# Finding the strain along [001] under uniaxial stress that gives LaGaO3 (Imma) a target volume per atom

Calculations with PBE+D3 in CP2K are used to find out at which strain along [001] under uniaxial stress the volume per atom of LaGaO3 (Imma) equals 12.05 Å³, to within 0.01 Å³. Only the settings -1.5, -0.75, 0, +0.75 and +1.5 % can be computed.

The starting point is 0 %, and the result there is 12.12 Å³. The next setting follows from the fact that stretching a crystal usually gives it more volume. Since the value so far is too high, the run is made at −1.5 %, and the result is 12.05 Å³. With this result inside the tolerance, the workflow stops, having used two runs in total.